**Searching for a wanted bulk modulus across crystals of space group R3m**

Here we search among 13 crystals of space group R3m for a bulk modulus of 114 GPa. A result within 5 GPa counts as a match. We calculate the candidates one after another with MACE-MPA-0 in MACE 0.3.16. Here are the candidates together with their volumes per atom, taken from earlier calculations.

| candidate | volume per atom (Å³) |
|---|---|
| NbGaC2 | 13.5 |
| Si6GeSnC6 | 12.4 |
| Zn6CdTe5Se2 | 29.0 |
| Ga5As4P | 23.1 |
| Ga2InB2Sb5 | 26.1 |
| Cu5Se2S3 | 19.2 |
| LaLuBiSb | 32.5 |
| ZnSnAsP | 24.9 |
| HfTiC | 14.7 |
| Si6PbC7 | 11.7 |
| ScSbO3 | 15.4 |
| TiCoSi2Ge2 | 15.5 |
| K2ZrAlBO6 | 14.8 |

When we choose among the candidates, a pattern from earlier results helps. In crystals of space group R3m, those with a larger volume per atom mostly have a lower bulk modulus. First we take ZnSnAsP, for which the bulk modulus is 50 GPa. Too low, so next comes TiCoSi2Ge2 with a smaller volume per atom of 15.5 Å³, giving 115 GPa. That is within the tolerance, which means we have found the crystal we wanted.